Finding the biaxial strain in the (001) plane that gives Hf2VN3 (P2/m) the wanted strain normal to the plane

Goal: the biaxial strain in the (001) plane that brings the strain normal to the plane of Hf2VN3 (P2/m) to 1.0 %, within 0.2 %. Each run is a calculation with PBEsol in VASP. The setup allows runs at -2.4, -1.2, +1.2 and +2.4 %, with no settings in between or beyond these.

The first run, at +1.2 %, gives -1.0 %. The value so far is too low. Since a crystal that is stretched in a plane usually gets thinner across it, the next run moves to -1.2 %, which gives 1.0 %. This meets the target of 1.0 % within the tolerance, which ends the search.